Setting the biaxial strain in the (10-10) plane for a given volume per atom of LiNbO2 (P6_3/mmc)

This page records a search for the biaxial strain in the (10-10) plane that gives LiNbO2 (P6_3/mmc) a volume per atom of 9.433 Å³, within 0.030 Å³. All runs were made with HSE06 in the unnamed plane-wave code. Only the settings -2, -1, 0, +1 and +2 % can be used for the runs.

The search is started at -1 %, where 9.268 Å³ results. It is known that stretching a crystal usually gives it more volume. With the current value too low, the search was therefore moved to 0 %, which gave 9.423 Å³. The target of 9.433 Å³ is reached within the tolerance. No further settings were tried.